## Adjusting pressure to reach a given volume per atom in Cr2Al (I4/mmm)

The pressure that brings the volume per atom of Cr2Al (I4/mmm) to 11.932 Å³ ± 0.020 Å³ is sought, using r2SCAN in VASP 6.6.1. Calculations can be set up at 0, 2, 4 and 6 GPa and at no other settings.

Run 1 is at 0 GPa: 12.281 Å³. Pressure lowers the volume per atom. As the value is too high, 4 GPa is the next setting to try. It gives 12.050 Å³.

The last two runs, joined by a straight line, meet the target at roughly 6.0 GPa. The next run is at 6 GPa: 11.942 Å³. The result lies within the tolerance, and no further runs are needed.

The table gives every run from the preceding steps, ordered as they were performed.

| pressure (GPa) | volume per atom (Å³) |
|---|---|
| 0 | 12.281 |
| 4 | 12.050 |
| 6 | 11.942 |